## Looking through films that contain indium for a wanted electron affinity

Which of 10 films that contain indium has an electron affinity of 2.993 eV, within 0.070 eV? The electron affinity is calculated with PBE0@PBE in GPAW, one candidate at a time. Geometries: taken from a prior relaxation with PBE.

Band gap for each candidate, from earlier calculations:

```
candidate         crystal structure                    film  band gap (eV)
In2O3(0001)                    R-3c                  14.8 Å          3.167
AlGa3InP5(100)                    –  9 Å, In at the surface          2.578
GaIn2N3(100)                 Cmc2_1                  10.4 Å          1.917
AlGa2InP4(010)                   Cm                   9.9 Å          2.411
Al2GaInN4(010)                   Cm                   8.1 Å          3.221
AlIn2AsP2(11-20)               P3m1                   4.2 Å          3.248
AlGaInP3(010)                    Cm                   4.0 Å          3.533
GaInN2(110)                   I-42d                   6.8 Å          2.259
YIn3O6(0001)                      –  10 Å, Y at the surface          3.925
GaInO3(0001)                    R-3                   9.5 Å          3.915
```

Past results for films that contain indium: where the band gap is larger, the electron affinity is mostly smaller. Choosing candidates on that basis.

First candidate: Al2GaInN4(010), electron affinity 3.451 eV.

Too high, so next a crystal with a larger band gap: AlGaInP3(010) (band gap 3.533 eV), which gives 2.989 eV.

This crystal meets the target of 2.993 eV. Search ended after two runs.